The aim of this search is to find the strain along [11-20] under uniaxial stress at which the uniaxial stress of TaAl10W (P312) reaches −1.118 GPa, within 0.200 GPa. Each run is a SevenNet-l3i5 calculation in SevenNet 0.13.0. No run can be made at settings other than -2.4, -1.2, +1.2 and +2.4 %.

The search starts at +2.4 %, where the result is 2.126 GPa.

So far the value is too high. It is known that more stretching needs more tensile stress, and this points to +1.2 % as the next setting. The run there returns 1.109 GPa.

A linear estimate from the last two results places the target near −1.4 %. The next run is therefore at −1.2 %, the closest setting available, and it gives −1.133 GPa.

The search is complete after three runs, because this value is within the tolerance.